This section asks which share of As replaced by Sb gives Ga2In2As3P (Pmm2) a volume per atom of 26.636 Å³, within 0.200 Å³. Each run is a PET-OMat-S calculation in UPET 0.3.1. We can run calculations at 0, 16.7, 50, 83.3 and 100 %, and at no other settings.

The first run, at 0 %, gives 25.855 Å³. Next came 50 %, which gave 28.138 Å³. It was chosen because the first run, made at the outermost setting, had produced a value that was too low, leaving only the settings on one side. A linear estimate from the last two results puts the target near 17 %. We therefore run at 16.7 %, the closest available setting, and obtain 26.602 Å³. This meets the tolerance, and the search ends here, having taken three runs in total.

Here are all of the runs from this part, in the order in which they were made.

<table>
<tr><th>share replaced (%)</th><th>volume per atom (Å³)</th></tr>
<tr><td>0</td><td>25.855</td></tr>
<tr><td>50</td><td>28.138</td></tr>
<tr><td>16.7</td><td>26.602</td></tr>
</table>